Among 10 crystals that contain copper, we seek one with a density of 8.2 g/cm³ (within 0.2 g/cm³). Candidates are calculated singly, with CHGNet 0.3.0 in the chgnet package, until one meets this.

The mean atomic mass of each candidate is known already. The values are these:

```
candidate     structure  mean atomic mass (u)
NaCu4S4           P-3m1                  45.0
InCuO3              R3m                  45.3
CuRh2O4          spinel                  47.6
Cu4O3          I4_1/amd                  43.2
V2CuO6             C2/m                  29.0
Y2CuAu          Heusler                 109.6
Cu2OF2         I4_1/amd                  36.2
LaNiCu4            Cmmm                  75.3
CuH            wurtzite                  32.3
MnCuSb     half-Heusler                  80.1
```

Since earlier results for crystals that contain copper show the density mostly to be higher when the mean atomic mass is higher, the candidates are chosen with this in mind.

The search begins with NaCu4S4, for which the calculation gives 4.4 g/cm³. That is too low, so the next candidate is a crystal with a higher mean atomic mass: Y2CuAu, whose mean atomic mass is 109.6 u. It gives 8.1 g/cm³. This meets the target: Y2CuAu gives 8.1 g/cm³, found after two runs.